Selecting by maximum zone-centre phonon frequency without LO shift among crystals that contain indium

My question here is which of 12 crystals that contain indium reaches a maximum zone-centre phonon frequency without LO shift of 599 cm⁻¹, with a tolerance of 30 cm⁻¹. I answered it by calculating candidates one after another with SevenNet-l3i5 in SevenNet. The table below gives the bulk modulus for each candidate, as obtained in earlier calculations.

| candidate | structure | bulk modulus (GPa) |
|---|---|---|
| Ti3InO6 | R3 | 117.5 |
| In3AgP2Te2 | P-4m2 | 43.1 |
| GaInSb2 | R-3m | 48.5 |
| In5As4N | Cm | 50.7 |
| LiInSnO4 | Pmc2_1 | 100.0 |
| InAg2AuPd | R3m | 94.4 |
| AlGa3In2N6 | Cm | 154.3 |
| ScInSi2O7 | C2 | 152.7 |
| BaSrTaInO6 | F-43m | 144.0 |
| InCuAu2 | P3m1 | 91.0 |
| GaIn4As5 | R3m | 49.6 |
| GaIn3N4 | P-43m | 137.6 |

For crystals that contain indium, previous results indicate that the maximum zone-centre phonon frequency without LO shift is mostly higher when the bulk modulus is higher. This tells me which candidate to take next. I began with Ti3InO6, for which the maximum zone-centre phonon frequency without LO shift comes out as 542 cm⁻¹. Since the value falls short of the target, the next candidate should have a higher bulk modulus. I chose GaIn3N4 (137.6 GPa) and obtained 583 cm⁻¹. The search is over: this is the crystal that meets the target of 599 cm⁻¹.